# Choosing the thickness of a film with (11-20) faces for AlBN2 (P3m1) to reach a set minimum direct gap

We want to find the thickness of a film with (11-20) faces at which AlBN2 (P3m1) has a minimum direct gap of 2.538 eV, allowing a tolerance of 0.040 eV. The calculations use MS2 in VASP. Before these calculations, all structures were relaxed with PBEsol. Only the settings 4.3, 5.7, 7.1 and 8.6 Å were available for the runs.

Starting at 8.6 Å, we obtain 2.927 eV.

With the first run at the extreme setting and its value too high, there is no room to move outward. The search proceeds with 5.7 Å and obtains 2.526 eV.

Since this matches the target of 2.538 eV within the tolerance, no further runs are needed.